The search covers 11 crystals of space group Immm, with the aim of finding a Debye temperature of 503 K (tolerance 20 K). Candidates were calculated one after another with PBEsol in VASP.

Earlier calculations give the following values of the volume per atom for the candidates.

| candidate | volume per atom (Å³) |
|---|---|
| HfGe3O8 | 10.2 |
| HfSi3O8 | 9.0 |
| Ca2CuO3 | 12.3 |
| Sn3PbO8 | 12.7 |
| HfSn3O8 | 12.3 |
| Hf3GeO8 | 11.6 |
| Sc3Al2N5 | 10.1 |
| K2PdO2 | 16.9 |
| ScIn2N3 | 12.2 |
| Ag2Mo | 16.1 |
| Cs2PtS2 | 28.0 |

For crystals of space group Immm, earlier results indicate that the Debye temperature tends to be lower when the volume per atom is larger. This was used to select the next candidate.

The first candidate is K2PdO2, with a Debye temperature of 242 K. The result is too low. The next candidate, Hf3GeO8, has a smaller volume per atom (11.6 Å³) and gives 509 K. With this result within the tolerance, the search is complete. It required two runs.